Search among crystals of space group P3m1 for a target minimum direct gap

Among 11 crystals of space group P3m1, a crystal with a minimum direct gap of 2.858 eV (tolerance 0.080 eV) is sought. Each candidate is calculated separately with AM05 in VASP. The crystal structures were relaxed beforehand with PBEsol.

Known values of mean atomic mass for all candidates:

| candidate | mean atomic mass (u) |
|---|---|
| Ga3As2P | 65 |
| ZnHgS2 | 83 |
| ScAl2N3 | 23 |
| ZrSiC2 | 36 |
| TiSiC2 | 25 |
| HfSiC2 | 58 |
| TiSiSn2O8 | 37 |
| ScAl2GaN4 | 28 |
| Al2GaInN4 | 37 |
| ScAlInN3 | 38 |
| HfSiSn2O8 | 48 |

Earlier results for crystals of space group P3m1 show that those with a higher mean atomic mass mostly have a smaller minimum direct gap. This guides the choice of candidates. The search begins with TiSiSn2O8, which gives 3.067 eV. Since the value exceeds the target, the search moves to a higher mean atomic mass. HfSiSn2O8, at 48 u, gives 2.892 eV. The search is complete: the crystal sought has been identified after two runs.